Our target is an effective hole mass of 0.329 mₑ for Bi2Te2S (single layer), within 0.005 mₑ, and the setting to vary is the strain along a shortest lattice vector under uniaxial stress. Each run is a PBE calculation in GPAW 26.7.0. Only certain settings are open to the calculations here, namely 0, +1.2, +2.4 and +3.6 %.

The first run, at 0 %, gives 0.350 mₑ. The search began at an extreme setting, and the result came out too high. That leaves settings on one side only. Trying +1.2 % next gives 0.328 mₑ. The result is within the tolerance, so the search finishes after two runs.